At which biaxial strain in the (001) plane does the density of Si (Ia-3) reach 2.59 g/cm³, within 0.01 g/cm³? Calculations with PBE in Quantum ESPRESSO 7.5 answer this. Runs can only be done at -1.5, 0, +1.5 and +3 %. Nothing in between is available.

The search begins at 0 %, with a result of 2.52 g/cm³. We know that stretching a crystal usually lowers its density. With the value so far too low, the next setting to try is -1.5 %. It gives 2.59 g/cm³. That is close enough to the target of 2.59 g/cm³, so the search stops here after two runs.